Tuning the formation energy of YTaS6 (Pm) by share of S replaced by Se

We look for the share of S replaced by Se that brings the formation energy of YTaS6 (Pm) to -0.8769 eV/atom, to within 0.0100 eV/atom, with PBE+D3(BJ) calculations run in VASP. The available settings are 0, 33.3, 50, 83.3 and 100 %, and no others.

The run at 50 % comes first and returns -0.9892 eV/atom.

The value falls short of the target. To find the direction, a second run is made at 0 %. It gives -1.1397 eV/atom.

A linear estimate based on the last two runs gives about 87 %. The closest setting available is 83.3 %, with -0.9043 eV/atom.

A straight line through the last two runs reaches the target near 93 %. The nearest available setting is 100 %, which gives -0.8753 eV/atom.

That meets the target -0.8769 eV/atom within the tolerance. Search complete after four runs.